## Dependence of the band gap of Al3AsP2 (P3m1) on pressure

The question is which pressure brings the band gap of Al3AsP2 (P3m1) to 1.48 eV, within 0.01 eV. It is answered by optB88-vdW calculations carried out with CP2K 2026.2. Runs are available at 0, 1, 2 and 4 GPa and at no intermediate or further settings.

The run at 1 GPa is the first and gives 1.50 eV. Too high a value was obtained. With only one run the direction is unknown, so a second one is done at 2 GPa. It gives 1.48 eV. This is sufficiently close to the target of 1.48 eV, so the search ends after two runs.